**A survey of crystals of space group P3m1 for a chosen volume per atom**

Out of 13 crystals of space group P3m1, we look for a crystal whose volume per atom comes to 24.2 Å³, allowing 0.7 Å³. Its volume per atom is computed candidate by candidate with PET-OMat-S+D3(BJ) in UPET 0.3.1. The following table gives the known mean atomic mass of each candidate.

| candidate | mean atomic mass (u) |
|---|---|
| W4Te3Se5 | 126.08 |
| In8P3N5 | 67.59 |
| Cd2HgSe3 | 110.39 |
| BiTeI | 154.49 |
| GaInN2 | 53.14 |
| Mo2TeS3 | 69.28 |
| Cd2AsBr | 94.91 |
| Hf2Se3S | 104.33 |
| AlGa4In3Te8 | 104.45 |
| Zn3Te2Se | 88.39 |
| Zn4P2IBr | 66.28 |
| HgPbTe2 | 165.75 |
| AlInSbAs | 84.62 |

For crystals of space group P3m1, earlier results suggest that the mean atomic mass and the volume per atom tend to rise together: a higher mean atomic mass mostly comes with a larger volume per atom. This guides the choice of candidates.

Taking BiTeI first, we obtain 37.4 Å³. That result is too high, so a crystal with a lower mean atomic mass comes next: Cd2AsBr, whose mean atomic mass is 94.91 u. It gives 31.1 Å³. Since the value lies above the target, we turn to a crystal with a lower mean atomic mass, namely Zn4P2IBr with 66.28 u, and obtain 24.3 Å³. This crystal is therefore the one the search was looking for.